# A hunt through crystals of three elements for a given density

Candidate by candidate, PBE calculations in VASP 6.6.1 test 11 crystals of three elements for a density within 0.1 g/cm³ of 8.1 g/cm³.

The mean atomic mass of every candidate is already known, as the table below lists.

\begin{tabular}{lr}
\hline
candidate & mean atomic mass (u) \\
\hline
Pt6GeSb (I4mm) & 170.6 \\
Hf4SeS7 (R3m) & 84.8 \\
Ag3SbS3 (R3c) & 77.4 \\
Sr4Bi2O (I4/mmm) & 112.1 \\
Y3GaC (Pm-3m) & 69.7 \\
PdSbTe (P2\_13) & 118.6 \\
InAuTe2 (R3m) & 141.7 \\
In6P5N (C222) & 71.5 \\
LaCo2Si2 (I4/mmm) & 62.6 \\
MgSO (R3) & 24.1 \\
GePb2O6 (C222) & 64.8 \\
\hline
\end{tabular}

For crystals of three elements, earlier results link the two properties: where the mean atomic mass is higher, the density is mostly higher too. That pattern steers the search. The search starts with MgSO. Its density is 2.9 g/cm³. To raise the value, we try Hf4SeS7, with a mean atomic mass of 84.8 u, which is higher. It returns 6.0 g/cm³. A straight line through the last two results puts the target at a mean atomic mass of about 125.9 u. Of the remaining candidates, PdSbTe comes nearest with 118.6 u, and it gives 8.1 g/cm³. That matches the target of 8.1 g/cm³, and the search ends after three runs.